Among 8 crystals that contain zinc, one is sought whose degree of spin polarisation near the Fermi level equals 22 %, to within 2 %. Candidates are calculated one after another with LDA, using CP2K. The table below gives the mean atomic mass, known in advance, for every candidate.

```
candidate    structure  mean atomic mass (u)
MnZnTe2            R3m                    94
ZnCuO2           P-4m2                    40
ZnCo3NiCu3       P-6m2                    61
ZnNi3       Cu3Au type                    60
MnZn3       Cu3Au type                    63
CaMnZn          P4/nmm                    53
MnZnTe2          P-3m1                    94
ZnCo3C           Pm-3m                    51
```

In crystals that contain zinc, a higher mean atomic mass has usually been associated with a lower degree of spin polarisation near the Fermi level. This observation, limited to crystals that contain zinc, guides the order in which candidates are examined.

The search begins with MnZnTe2 (P-3m1), for which the calculation gives 2 %. The value lies below the target. The next candidate is therefore MnZn3, with a lower mean atomic mass of 63 u, and its calculation yields 16 %. A linear estimate from the last two results puts the target near a mean atomic mass of 50 u. Of the candidates still available, ZnCo3C, at 51 u, is closest, and its calculation yields 54 %. A straight line through the last two results places the target at a mean atomic mass of about 61 u. Among the remaining candidates, ZnCo3NiCu3 comes nearest, with 61 u, and gives 53 %. Taken together with the guiding rule, the results place the mean atomic mass of the desired crystal between 61 u and 63 u, in keeping with the target of 22 %. No candidate yet to be examined has a mean atomic mass in this range, and the search therefore concluded without a result. Of the crystals computed, MnZn3 came closest, with 16 %.